The biaxial strain in the (0001) plane at which Al2InP3 (P3m1) has the wanted minimum direct gap

I looked for the biaxial strain in the (0001) plane at which the minimum direct gap of Al2InP3 (P3m1) hits 1.838 eV (tolerance 0.003 eV), using PBEsol in the unnamed code. Runs are only available at -3.6, -2.4, -1.2 and 0 %.

At 0 % the result is 1.845 eV.

The value from the first run, at the edge of the available settings, is too high. That leaves one direction only, and -1.2 % gives 1.838 eV. That meets the target of 1.838 eV within the tolerance, so no further runs are needed.